The task in this entry is to find the biaxial strain in the (001) plane at which the density of Nb5C2N3 (Immm) comes to 8.14 g/cm³, with a tolerance of 0.02 g/cm³. I use PET-OMAD-S in UPET 0.3.1. Calculations can be done at -2.4, -1.2, 0, +1.2 and +2.4 % and at no other settings.

A first calculation at 0 % yields 8.19 g/cm³.
I next try +2.4 %, because the current value is too high and stretching a crystal usually lowers its density. The run gives 7.97 g/cm³.
With the target enclosed by the runs at 0 % and +2.4 %, I take +1.2 % from the interval between them and obtain 8.08 g/cm³.
Since the settings 0 % and +1.2 % are adjacent and bracket 8.14 g/cm³ without either coming within the tolerance, no setting satisfies the target. I take 0 %, with 8.19 g/cm³, as the closest result. Linear interpolation between the two suggests about +0.5 %.